For Ti2N (rutile) we seek the strain along [100] under uniaxial stress that brings its mean nearest-neighbour distance to 2.0631 Å, allowing a tolerance of 0.0010 Å. The calculations are run with MACE-MPA-0 in MACE 0.3.16. Only the settings -3, -1.5, 0, +1.5 and +3 % can be computed. Intermediate values are not available.

At +1.5 % the calculation gives 2.0767 Å. Our value is too high at this stage. Since stretching a crystal usually moves its atoms apart, the next setting to try is 0 %, and it gives 2.0716 Å. A linear estimate from the last two runs puts the target at roughly −2.5 %. The nearest setting we can use is −3 %, and there the result is 2.0558 Å. A straight line through the last two runs reaches the target at about −1.6 %. The nearest available setting is −1.5 %, which gives 2.0629 Å. We are within the tolerance, so the search is complete.

For reference, the following table gathers every run made in this exercise, in the order performed.

| strain (%) | mean nearest-neighbour distance (Å) |
|---|---|
| 1.5 | 2.0767 |
| 0 | 2.0716 |
| −3 | 2.0558 |
| −1.5 | 2.0629 |